**Search over share of Ge replaced by Al for a wanted volume per atom of TiSiGe (Fdd2)**

Calculations with PBE in CP2K 2026.2 determine the share of Ge replaced by Al that brings the volume per atom of TiSiGe (Fdd2) to 15.30 Å³ within 0.01 Å³. Only the settings 0, 25, 50, 75 and 100 % are available for runs.

Starting at 100 %, the result is 15.39 Å³. With the value from the extreme setting too high, the search moves inward to 50 %, which gives 15.28 Å³. Since the target falls between the runs at 50 % and 100 %, 75 % is next. It gives 15.34 Å³. The target 15.30 Å³ lies between the results for 50 % and 75 %, yet both miss the tolerance. The nearest is 50 %, at 15.28 Å³. Interpolating linearly gives roughly 58 %.